Question: which of 12 films that contain chromium has a net spin moment per atom of 0.761 μB, within 0.060 μB? The net spin moment per atom is calculated for one candidate at a time with PBE in VASP. Known mean nearest-neighbour distance per candidate, taken from previous calculations:

| candidate | crystal structure | film | mean nearest-neighbour distance (Å) |
|---|---|---|---|
| CrSb(10-10) | – | 10 Å, Sb at the surface | 2.7271 |
| NaCrSe2(11-20) | R-3m | 3.8 Å | 2.5447 |
| Cr3GeSb2(10-10) | – | 10 Å, Ge at the surface | 2.6227 |
| CrAgO2(10-10) | R-3m | 4.4 Å | 1.9373 |
| Li2CrO3(001) | C2/c | 9.3 Å | 1.8150 |
| Cr2CN(0001) | P-3m1 | 8.1 Å | 1.9037 |
| CrTeC(100) | Pmn2_1 | 6.8 Å | 1.9929 |
| NbCrO4(110) | I4_1md | 4.7 Å | 1.8677 |
| CrNiTe2(010) | Imm2 | 5.7 Å | 2.6473 |
| Ti2CrN3(110) | – | 9 Å, Cr at the surface | 1.9868 |
| BaCr2As2(101) | I4/mmm | 3.9 Å | 2.6100 |
| MnCrTe2(11-20) | P-3m1 | 4.2 Å | 2.7352 |

Among films that contain chromium, those with a larger mean nearest-neighbour distance have mostly had a larger net spin moment per atom in earlier results. The choice follows this trend.

Starting with CrTeC(100), the net spin moment per atom comes out as 0.667 μB.

Since the value is below the target, BaCr2As2(101) follows, with its larger mean nearest-neighbour distance of 2.6100 Å. It gives 1.600 μB.

Since the value is above the target, NaCrSe2(11-20) follows, with its smaller mean nearest-neighbour distance of 2.5447 Å. It gives 0.750 μB.

Search complete after three runs: NaCrSe2(11-20), with 0.750 μB.